The goal is a minimum optical phonon frequency of 49.21 cm⁻¹ for ZnO (P4_2/mnm), within 0.50 cm⁻¹. We vary the biaxial strain in the (001) plane and calculate with PBE in VASP. Calculations are available only at -0.5, 0, +0.5 and +1 %.

At 0 %, the result is 54.35 cm⁻¹. The value lies above the target. A second run, at +0.5 %, gives 58.06 cm⁻¹ and shows the direction. The last two runs suggest, by a straight line, about -0.69 %. The closest setting we can use is -0.5 %. It yields 49.56 cm⁻¹. This value is close enough to 49.21 cm⁻¹. The search is complete after three runs.

The table below lists all runs in the order in which they were made.

| strain (%) | min. optical phonon at Γ (cm⁻¹) |
|---|---|
| 0 | 54.35 |
| 0.5 | 58.06 |
| -0.5 | 49.56 |